To find a crystal among 10 crystals that contain tin with a maximum zone-centre phonon frequency without LO shift of 816.5 cm⁻¹ (within 10.0 cm⁻¹), candidates were calculated one after another at the PBEsol level using GPAW. The table below gives the known mean atomic mass for all candidates.

| candidate | mean atomic mass (u) |
|---|---|
| WSnTe8 (P422) | 132 |
| ZnAg2Sn (Heusler) | 100 |
| Tl2SnPbI6 (P4/mmm) | 150 |
| CdSnTe2 (P4/mmm) | 122 |
| CdSnAsP (I2_12_12_1) | 84 |
| HgSnS2 (P4/mmm) | 96 |
| CdSnBiP (R3m) | 118 |
| Ge2SnSe3 (P3m1) | 83 |
| SiGe4Sn (Imm2) | 73 |
| HfGe2SnO8 (Cmm2) | 48 |

Among crystals that contain tin, a higher mean atomic mass has mostly gone with a lower maximum zone-centre phonon frequency without LO shift in earlier results, and the choice of candidates is guided by this. For the first candidate, SiGe4Sn, the calculation gives 365.4 cm⁻¹. Being too low, this led us to a candidate with a lower mean atomic mass, namely HfGe2SnO8 (48 u), for which the calculation gives 810.3 cm⁻¹. The search therefore ends with this crystal, which is the one that was sought.